The aim was to find which of 9 crystals that contain boron had a band gap of 1.830 eV, within 0.100 eV. The band gap was calculated for one candidate at a time with TPSS in VASP 6.6.1. All crystal structures came from an earlier relaxation with r2SCAN+rVV10. The table below gives the known mean atomic mass of each candidate.

| candidate | mean atomic mass (u) |
|---|---|
| B3AsN2 (R32) | 22.6 |
| Al3B3PN5 (P3m1) | 17.9 |
| AlB2N3 (Cmcm) | 15.1 |
| ScB2N3 (Cmcm) | 18.1 |
| B3PN2 (R32) | 15.2 |
| AlBN2 (Pmm2) | 16.5 |
| B3SbN2 (R32) | 30.4 |
| AlBP2 (P-3m1) | 24.9 |
| GaB2N3 (Cmcm) | 22.2 |

In earlier results for crystals that contain boron, those with a higher mean atomic mass mostly had a smaller band gap, and this trend guided the search. The search started from AlBP2, which gave 0.000 eV. The value fell short of the target, so the search moved to a lower mean atomic mass, taking Al3B3PN5 (17.9 u). It gave 0.000 eV. To raise the value, a lower mean atomic mass was needed. B3PN2, with a mean atomic mass of 15.2 u, came next and gave 1.772 eV. This was the crystal that had been looked for, and the search ended after three runs.